The aim is to find the pressure that brings the mean nearest-neighbour distance of GaBi (zinc blende) to 2.749 Å, to within 0.004 Å. Each run is a calculation with PBE in VASP. Calculations are available only at 0, 1, 2 and 4 GPa.

Starting at 4 GPa, the result is 2.711 Å. So far the value is too low. It is known that pressure usually brings the atoms closer together, and this points to 2 GPa as the next setting. The calculation there gives 2.748 Å. That is close enough to the target of 2.749 Å, and the search stops here.